The aim is to find which of 8 crystals of four elements has a formation energy of −1.859 eV/atom, within 0.070 eV/atom. The formation energy is calculated with r2SCAN in the unnamed plane-wave code, one candidate at a time. For all candidates, the mean atomic mass is available in advance, as shown below.

| candidate | structure | mean atomic mass (u) |
|---|---|---|
| Ti3Al2RuN2 | P3m1 | 40.83 |
| KLaRu2O6 | Amm2 | 47.61 |
| Nb2V2CN3 | P3m1 | 42.72 |
| Zr2Si3Ge3C2 | R3m | 50.86 |
| YScNb2O8 | P2 | 37.31 |
| Al6Sb2As3P | P3m1 | 55.10 |
| Zn2CdSe2S | P3m1 | 72.20 |
| Li2VBiO6 | P4/m | 36.98 |

The choice is guided by earlier results for crystals of four elements, in which a higher mean atomic mass was mostly accompanied by a higher formation energy.

The calculation for Al6Sb2As3P, the first candidate, gives −0.185 eV/atom. This is too high, so the next candidate should have a lower mean atomic mass: YScNb2O8, with 37.31 u. It gives −3.391 eV/atom. A linear estimate from the last two results suggests a mean atomic mass of roughly 45.81 u. The closest remaining candidate is KLaRu2O6 (47.61 u), which yields −1.848 eV/atom. That result is within the tolerance, so this is the crystal that was sought.